Among 10 crystals that contain aluminium, we want one whose formation energy comes to −0.50 eV/atom, within 0.08 eV/atom. Calculations run one candidate at a time with r2SCAN+D4 in the unnamed plane-wave code. We already have the mean nearest-neighbour distance for all candidates from earlier calculations. Here they are:

| candidate | structure | mean nearest-neighbour distance (Å) |
|---|---|---|
| Al2InSb2As | Cm | 2.5650 |
| Al2GaSbAs2 | P3m1 | 2.4815 |
| AlGaS3 | R3c | 2.3667 |
| Al2AsP | R3m | 2.3873 |
| Al4TeSe2S | P3m1 | 2.4689 |
| Al2Ga2SiO8 | C2/m | 1.7679 |
| NaAl3Ag2O6 | C2/m | 2.0608 |
| Al2In4SbAs3P2 | P1 | 2.4853 |
| Al2PN | Pmn2_1 | 2.0121 |
| Al2GaTl3TeSe5 | Cm | 2.5052 |

To pick the next candidate, it helps that in earlier results for crystals that contain aluminium, those with a larger mean nearest-neighbour distance mostly had a higher formation energy.

Our first calculation is for Al4TeSe2S and gives −0.74 eV/atom. Too low a value calls for a larger mean nearest-neighbour distance. The candidate Al2InSb2As, with 2.5650 Å, is calculated next and gives −0.31 eV/atom. From a straight line through the last two results, the target lies at a mean nearest-neighbour distance of about 2.5225 Å. The best match left is Al2GaTl3TeSe5, with 2.5052 Å, and it gives −0.53 eV/atom. This crystal meets the requirement, which finishes the search after three runs.